### Finding the pressure that gives AuSn (NiAs type) a desired mean nearest-neighbour distance

This section seeks the pressure at which AuSn (NiAs type) attains a mean nearest-neighbour distance of 2.7890 Å, to within 0.0030 Å, using PBEsol as implemented in Quantum ESPRESSO. Calculations are available only at 0, 1, 2 and 4 GPa, so the answer can be given only in terms of these settings.

The first run, at 0 GPa, gives 2.8133 Å.

The value obtained so far is too high, and since pressure usually brings the atoms closer together, the next run was placed at 1 GPa, which gave 2.8047 Å.

A linear estimate based on the last two runs puts the target near 2.8 GPa. Since the closest setting available is 2 GPa, the run is made there, with a result of 2.7965 Å.

The change went the right way without going far enough, so a run further along, at 4 GPa, follows. It gives 2.7814 Å.

The search ends without a setting that meets the tolerance. The target of 2.7890 Å lies between the results at the neighbouring settings 2 GPa and 4 GPa, yet neither comes close enough, the nearer being 2 GPa with 2.7965 Å. A straight line between the two results would reach the target at about 3.0 GPa.